Calculations with PBEsol in VASP tell us at which thickness of a film with (110) faces the density of states near the Fermi level of MnGa (P4/mmm) equals 0.78 states/eV per atom within 0.03 states/eV per atom. The available runs use 3.8, 7.6, 11.3 and 15.1 Å, and nothing lies in between.

We start at 15.1 Å and obtain 0.61 states/eV per atom.

The search starts at the end of the available range, but the value there is too low. As a result, every remaining candidate lies on one side, and 11.3 Å comes next. It yields 0.67 states/eV per atom.

The value moves toward the target without reaching it. A run further on, at 3.8 Å, returns 1.17 states/eV per atom.

Between 3.8 Å and 11.3 Å the value crosses the target, so we calculate at 7.6 Å next and find 0.79 states/eV per atom.

That is close enough to the target of 0.78 states/eV per atom, and the search ends here.

The table lists each of these runs in turn, from first to last.

```
thickness (Å)  DOS within 0.2 eV of the Fermi level (states/eV per atom)
15.1                                                                0.61
11.3                                                                0.67
3.8                                                                 1.17
7.6                                                                 0.79
```